The goal is a mean nearest-neighbour distance of 2.3589 Å for Fe4Ru (Fmmm), give or take 0.0030 Å. The question is what shear strain between [001] and [100] gets there. We use PBEsol calculations in VASP to find out. Runs were possible at a fixed set of settings only. These were 0, +1.8, +3.6 and +5.4 %.

The first run is at 0 %. It gives 2.4163 Å. The first run sat at one end of the range of settings, and its value was too high. That leaves only settings on one side. The next run uses +1.8 %. It gives 2.3994 Å. A linear estimate puts the target at roughly +6.1 %. We try +5.4 %, the nearest setting, and get 2.3592 Å. The target is reached, and the search ends after three runs.